The aim is to find the biaxial strain in the (001) plane at which the volume per atom of SiGeSn2 (P-4m2) reaches 27.55 Å³, within 0.02 Å³, using PBEsol calculations in GPAW. The available settings are -1.5, -1, -0.5 and 0 %, and runs at settings in between are not possible.

The search begins at 0 %, which gives 27.69 Å³. Our value at this stage is too high, and stretching a crystal usually gives it more volume. The next setting is therefore -0.5 %, with a result of 27.54 Å³.

That is close enough to 27.55 Å³, and the search stops after two runs. An interpolation between the runs gives about -0.467 % for exactly 27.55 Å³.